This entry searches for the pressure at which B3AsP2 (Pmm2) has a lattice parameter a of 3.2449 Å, within 0.0040 Å. All runs use GFN1-xTB in tblite 0.8.0. Runs are available only at 0, 4, 8 and 16 GPa.

First run: 0 GPa, giving 3.2698 Å. The value is too high, and pressure usually shortens the lattice parameters. So 8 GPa comes next. It gives 3.2210 Å.

A linear estimate from the last two runs puts the target at about 4.1 GPa. The next run is at 4 GPa, the nearest setting. Result: 3.2441 Å. This is within the tolerance. The search ends.